### The biaxial strain in the plane normal to [001] required for a chosen volume per atom in BaTiO3 (cubic perovskite)

Find the biaxial strain in the plane normal to [001] for which the volume per atom of BaTiO3 (cubic perovskite) is 12.59 Å³, to within 0.02 Å³. The volume per atom comes from LDA calculations in the unnamed plane-wave code. The available settings are 0, +0.6, +1.2, +1.8 and +2.4 %. There are no runs at any other setting.

We start at 0 %. That gives 12.18 Å³.

Current value: too low. The physics says that stretching a crystal usually gives it more volume, so the next setting is +1.2 %, and it yields 12.38 Å³.

A linear estimate from the last two runs gives about +2.46 %. The closest available setting is +2.4 %, and it gives 12.58 Å³.

That meets the target of 12.59 Å³ within the tolerance, which ends the search.